Which of 14 films with (110) faces that contain oxygen has an ionisation energy of 5.130 eV, within 0.100 eV? The ionisation energy is calculated for one candidate at a time with r2SCAN in GPAW. The band gap of each candidate is known from earlier calculations and is listed in the following table.

| candidate | crystal structure | film | band gap (eV) |
|---|---|---|---|
| ScAsO4(110) | I4_1/amd | 9.5 Å | 4.12 |
| ZrSiO4(110) | I4_1/amd | 4.7 Å | 4.35 |
| Ag4WO4(110) | I4/mmm | 9.9 Å | 1.15 |
| Ba2CaMoO6(110) | Fm-3m | 11.8 Å | 2.34 |
| Ge2N2O(110) | Cmc2_1 | 4.9 Å | 2.43 |
| Nb2O5(110) | C2/m | 3.7 Å | 3.02 |
| MgO(110) | zinc blende | 21.2 Å | 3.66 |
| GeO2(110) | I-42d | 7.2 Å | 2.96 |
| NaSbO2(110) | C2/c | 9.2 Å | 2.23 |
| SiGeO4(110) | C222_1 | 5.0 Å | 5.11 |
| Ba2YTaO6(110) | Fm-3m | 8.9 Å | 2.63 |
| NaNO2(110) | Imm2 | 14.8 Å | 2.79 |
| HfSnO4(110) | I4_1md | 9.7 Å | 3.02 |
| LaVO4(110) | I4_1/amd | 7.9 Å | 3.27 |

In films with (110) faces that contain oxygen, as earlier results show, those with a larger band gap mostly also have a higher ionisation energy. The search is directed accordingly.

1. A first calculation for GeO2(110) yields 8.444 eV.
2. The value exceeds the target, so we turn to a smaller band gap and calculate Ag4WO4(110) (1.15 eV), which yields 4.913 eV.
3. The result lies below the target. Moving to a larger band gap, we calculate NaSbO2(110) (band gap 2.23 eV) and find 4.203 eV.
4. The calculation for NaSbO2(110) does not follow the rule of thumb, since the result moves away from the target. Other factors besides the band gap matter, so we continue. Since the result is too low, the next candidate should have a larger band gap. We choose Ba2YTaO6(110), with 2.63 eV, and obtain 5.443 eV.
5. A linear estimate from the last two results places the target near a band gap of 2.53 eV. The closest remaining candidate is Ge2N2O(110) (2.43 eV), which yields 6.841 eV.
6. The result for Ge2N2O(110) moved away from the target, against the rule of thumb, so the band gap is not all that counts. The search continues. With the result above the target, we continue with Ba2CaMoO6(110), whose band gap is smaller at 2.34 eV. It gives 5.090 eV.

This value agrees with the target of 5.130 eV within the tolerance, so this crystal is the one looked for.